Target density for InAs (wurtzite) and the biaxial strain in the (0001) plane that gets there

Aim: find the biaxial strain in the (0001) plane at which InAs (wurtzite) has a density of 5.427 g/cm³, within 0.020 g/cm³. The runs use PBEsol in VASP. Runs can only be done at -2, -1, 0, +1 and +2 %. Nothing in between is available.

The first run, at 0 %, gives 5.576 g/cm³. +1 % was chosen next because stretching a crystal usually lowers its density and the last value was too high. It comes out at 5.497 g/cm³. The last two runs, joined by a straight line, point to roughly +1.9 %. Running at +2 %, the nearest available, gives 5.422 g/cm³. Inside the tolerance, so no further runs are needed. Three runs in all.

Full list of runs, earliest at the top:

```
strain (%)  density (g/cm³)
0                     5.576
1                     5.497
2                     5.422
```